Question: which of 10 crystals of space group Pmn2_1 has a density of 13.23 g/cm³, within 0.30 g/cm³? The density is calculated with MACE-MPA-0 in MACE, one candidate at a time. Below, the mean atomic mass of each candidate, known in advance.

| candidate | mean atomic mass (u) |
|---|---|
| TiRuO4 | 35.5 |
| MgZnTe2 | 86.2 |
| NiPdSiGe | 66.5 |
| Ga2AsP | 61.3 |
| NiIrGe2 | 99.0 |
| YTi2AuO6 | 47.8 |
| CoNiGe2 | 65.7 |
| Al2PN | 24.7 |
| TaVO4 | 49.3 |
| Co2W2BP | 87.9 |

Among crystals of space group Pmn2_1, those whose mean atomic mass is higher have mostly shown a higher density in earlier results. The search uses this as a guide.

First candidate: CoNiGe2, with a density of 8.16 g/cm³. The result is too low. Next comes Co2W2BP, whose mean atomic mass is higher (87.9 u). It gives 13.20 g/cm³. That matches the target of 13.23 g/cm³, so this is the crystal sought, found after two runs.